**Screening crystals that contain oxygen by mean nearest-neighbour distance**

We have 12 crystals that contain oxygen and want the one whose mean nearest-neighbour distance is 2.19 Å, give or take 0.02 Å. Using PBEsol in CP2K, we compute the mean nearest-neighbour distance candidate by candidate. We start from the known mean atomic mass of each candidate:

```
candidate                  mean atomic mass (u)
SrSiO3 (cubic perovskite)                 32.74
PbO2 (rutile)                             79.73
LuV2BiO8 (I-4)                            51.15
ZrHfGeSnO8 (Pm)                           49.09
SrCaTi2O6 (P4/mmm)                        31.94
HfSiO4 (I4_1/amd)                         45.10
TiGeO4 (P312)                             30.75
CsPH2O4 (P2_1/m)                          28.74
SiSn3O8 (C2/m)                            42.68
Ba2TiTaO6 (P4/mmm)                        59.95
CaSnO3 (R-3)                              41.36
Ba2TiNbO6 (P4/mmm)                        51.14
```

The choice is guided by earlier results for crystals that contain oxygen, in which those with a higher mean atomic mass mostly have a larger mean nearest-neighbour distance.

Our first calculation, for SrSiO3, gives 1.99 Å.

That is too low, so next we take a crystal with a higher mean atomic mass: HfSiO4, whose mean atomic mass is 45.10 u. It gives 1.71 Å.

The result for HfSiO4 moved away from the target, against the rule of thumb, so the mean atomic mass is not all that counts. We carry on with the search. Since the result is below the target, we pick PbO2, with a higher mean atomic mass of 79.73 u. Result: 2.20 Å.

That is within the tolerance, so the search is over.